# Finding the biaxial strain in the (001) plane that gives MnCoB4 (Pmm2) a target density

This search asks at which biaxial strain in the (001) plane the density of MnCoB4 (Pmm2) reaches 5.838 g/cm³, within 0.020 g/cm³. PBEsol calculations in VASP answer it. The data set contains runs at -1.2, 0, +1.2 and +2.4 % only.

The search begins at +1.2 %, which gives 5.607 g/cm³. Because the value is too low and stretching a crystal usually lowers its density, the search chooses 0 % next. That run returns 5.721 g/cm³.

Drawing a straight line through the last two results, we expect the target at about -1.2 %. The run at -1.2 %, the nearest option, yields 5.839 g/cm³. This lies within the tolerance, so the search stops.